# The elastic constant C11 across crystals that contain zinc and how to locate a target value

Here we search 12 crystals that contain zinc for an elastic constant C11 of 71.4 GPa within 5.0 GPa. We run SevenNet-l3i5 calculations in SevenNet 0.13.0, one candidate after the other.

Earlier calculations provide the formation energy for all candidates, listed here.

\begin{tabular}{lrr}
\hline
candidate & structure & formation energy (eV/atom) \\
\hline
Zn3Cu2O5 & R3m & -1.006 \\
Ca2ZnCdS4 & P4/mmm & -1.271 \\
Zn5SnTe6 & P3m1 & -0.416 \\
Zn3Te2Se & P6\_3mc & -0.530 \\
NaEuZn2 & P4/mmm & -0.064 \\
Zn5Te4S & R3m & -0.508 \\
Lu4Zn2CuIr & R-3m & -0.517 \\
ZnTe & zinc blende & -0.487 \\
ZnCoTe2 & P-3m1 & -0.147 \\
CaZn5O6 & P-4m2 & -1.634 \\
MgZnAl4O8 & F-43m & -2.809 \\
Zn4TeSeS2 & P-4m2 & -0.668 \\
\hline
\end{tabular}

Earlier results for crystals that contain zinc suggest a trend: a higher formation energy usually comes with a lower elastic constant C11. The choice of candidates follows this trend.

We begin with Zn3Cu2O5, which gives 174.5 GPa. The result is above the target, so the next candidate should have a higher formation energy. We take NaEuZn2, whose formation energy is -0.064 eV/atom, and get 27.6 GPa. A linear estimate from the last two results points to a formation energy near -0.345 eV/atom. The closest remaining candidate is Zn5SnTe6 (-0.416 eV/atom), which gives 59.4 GPa. Drawing a straight line through the two latest results, we expect the target at a formation energy of about -0.549 eV/atom. We take Zn3Te2Se, at -0.530 eV/atom, and obtain 74.0 GPa. So this crystal fits the target within the tolerance, and we stop here.